**Selecting from crystals that contain sulfur by target maximum zone-centre phonon frequency without LO shift**

Among 12 crystals that contain sulfur, the task is to find a crystal whose maximum zone-centre phonon frequency without LO shift is 354 cm⁻¹ to within 8 cm⁻¹. The maximum zone-centre phonon frequency without LO shift is calculated with PET-MAD-S 1.6, in UPET, candidate by candidate.

The table sets out the volume per atom of every candidate, as known from earlier calculations.

| candidate | volume per atom (Å³) |
|---|---|
| LiAgGeS3 (P2_1) | 21.39 |
| CdS (wurtzite) | 25.35 |
| InAuS3 (C2/c) | 22.16 |
| ZnHg3S4 (Amm2) | 24.33 |
| NbInS2O2 (Cmmm) | 16.53 |
| InCd2AgS4 (Pmn2_1) | 25.02 |
| Cu3SbS4 (I-42m) | 19.37 |
| K3SI (R3) | 43.12 |
| HfSiS (P4/nmm) | 16.56 |
| Na2SrSiS4 (I-42m) | 23.44 |
| Zn5Te4S (R3m) | 26.69 |
| Mg2SeS (P-4m2) | 24.49 |

The choice is guided by earlier results for crystals that contain sulfur: where the volume per atom is larger, the maximum zone-centre phonon frequency without LO shift is mostly lower.

Candidate one is NbInS2O2: 674 cm⁻¹. The last result is too high, so a crystal with a larger volume per atom comes next: K3SI, at 43.12 Å³. It gives 221 cm⁻¹. That is too low. The next candidate has a smaller volume per atom: CdS (25.35 Å³), which gives 301 cm⁻¹. The result falls short, so a smaller volume per atom is tried: InAuS3, at 22.16 Å³, gives 334 cm⁻¹. A linear estimate from the last two results places the target near a volume per atom of 20.23 Å³. The closest remaining candidate is Cu3SbS4, at 19.37 Å³, which gives 317 cm⁻¹. Cu3SbS4 runs against the expected trend and moves away from the target. Other factors besides the volume per atom play a part. The search continues. As the value is below the target, HfSiS is chosen next for its smaller volume per atom of 16.56 Å³. It yields 357 cm⁻¹. Close enough to 354 cm⁻¹, so this crystal is the one looked for.